## Screening crystals of the WC type for a given Young's modulus

The aim is to find, among 9 crystals of the WC type, one with a Young's modulus of 422.87 GPa to within 20.00 GPa. Each candidate is calculated in turn with PBE in the unnamed plane-wave code.

The table lists the formation energy for each candidate, taken from earlier calculations.

| candidate | formation energy (eV/atom) |
|---|---|
| WN | -0.07 |
| VN | -1.16 |
| CaEu | 0.00 |
| NbN | -1.14 |
| CoCu | 0.15 |
| HfMn | 0.27 |
| AlSn | 0.20 |
| MoN | -0.30 |
| TaN | -1.13 |

Earlier results for crystals of the WC type show that those with a higher formation energy mostly have a lower Young's modulus. This guides the choice of candidates.

We begin with NbN, which gives 521.70 GPa. Since the value is above the target, we turn to TaN, with a higher formation energy of -1.13 eV/atom. It returns 582.75 GPa. TaN did not follow the expected trend: its result lies further from the target. Other factors besides the formation energy matter, and the search continues. Since the value is above the target, we turn to MoN, with a higher formation energy of -0.30 eV/atom. It returns 438.94 GPa. With this, the crystal that was looked for is found.